## Tuning the minimum optical phonon frequency of Sb (R-3m) by varying the strain along [11-20] under uniaxial stress

To find the strain along [11-20] under uniaxial stress at which Sb (R-3m) has a minimum optical phonon frequency of 103.16 cm⁻¹ (within 0.50 cm⁻¹), I ran PBE calculations in the unnamed plane-wave code. The set of possible settings is fixed: 0, +0.5, +1 and +1.5 %.

At +1.5 %, the first calculation gives 96.12 cm⁻¹.

The opening run was at the limit of the settings and gave too low a value. All other settings are therefore on the same side, and +0.5 % came next. It returned 102.89 cm⁻¹.

That is within the tolerance, so the search stops here.